**A search among crystals that contain selenium for a given density**

One of 9 crystals that contain selenium with a density of 5.3 g/cm³, within a tolerance of 0.1 g/cm³, is sought. The candidates are calculated in turn with r2SCAN+D3(BJ), using VASP. The following table gives the mean atomic mass of the candidates, which is available before any calculation is made.

```
candidate,structure,mean atomic mass (u)
AlAuTeSe,Pmm2,107.6
Al8Se5S3,Cm,44.2
SiSeS,P2/m,46.4
WMo2Se6,Cm,94.4
ZrHfTaNbSe8,P2/m,97.9
Sn2Se3S,P2_1/m,84.4
AlAuSe2,I-42d,95.5
ZrHfSe3S,Cm,89.8
InSbSe3,R3m,94.7
```

Among crystals that contain selenium, earlier results indicate that the density is mostly higher where the mean atomic mass is higher. The candidates are selected with this in mind.

The first candidate is AlAuTeSe, for which a density of 7.2 g/cm³ is obtained.

To lower the result, a crystal with a lower mean atomic mass is required, and Sn2Se3S, with 84.4 u, is selected. It gives 5.5 g/cm³.

Since the value exceeds the target, a candidate with a lower mean atomic mass is chosen, namely SiSeS (46.4 u). The calculation yields 3.9 g/cm³.

It is expected, on the evidence of the completed runs and of the search rule, that the wanted crystal has a mean atomic mass between 46.4 u and 84.4 u. No untried candidate is found in this interval, so the search ends here. Of the crystals computed, Sn2Se3S came closest, with 5.5 g/cm³.